**Selecting by band gap among crystals that contain beryllium**

Among 14 crystals that contain beryllium, I wanted to find one with a band gap of 3.5 eV, allowing 0.3 eV. Rather than calculating all of them, I computed the band gap with HSE06@PBE in GPAW for one candidate after another. Before these calculations, I relaxed the structures with a different method, r2SCAN.

I list here the mean atomic mass of the candidates, a quantity already available for all of them.

```
candidate	mean atomic mass (u)
Na2Be2O3 (P2_1/c)	16
BeSe (zinc blende)	44
MgBeHgS3 (P3m1)	55
Zn2BeS3 (P3m1)	39
ZnBeCdSe3 (P3m1)	71
NaBeAgF4 (P6_3)	31
BeF2 (P3_121)	16
Zn2BeHg3Te6 (Cm)	126
BeCd3SeS3 (R3m)	65
Be4HgTe5 (I-4)	87
Ba2BeN2 (I4/mmm)	62
ZnBe2Cl6 (C222)	33
BeSiN2 (P3m1)	16
CsNaBeF4 (P6_3)	34
```

Among crystals that contain beryllium, a higher mean atomic mass has mostly gone together with a smaller band gap in earlier results, and I let this guide my choice.

A first calculation, for Be4HgTe5, gives 2.5 eV. Since the value falls short of the target, the next candidate should have a lower mean atomic mass. I chose ZnBeCdSe3 (71 u) and obtained 2.0 eV. The result for ZnBeCdSe3 does not follow the rule of thumb and lies further from the target. The mean atomic mass is therefore not the only factor, and I continue. As the value is too low, I went on to MgBeHgS3, whose mean atomic mass of 55 u is lower. The calculation gives 2.3 eV. The result is below the target. Moving to a lower mean atomic mass, I took BeSe, at 44 u, which gives 3.5 eV. This crystal is the one sought, and four runs were enough to find it.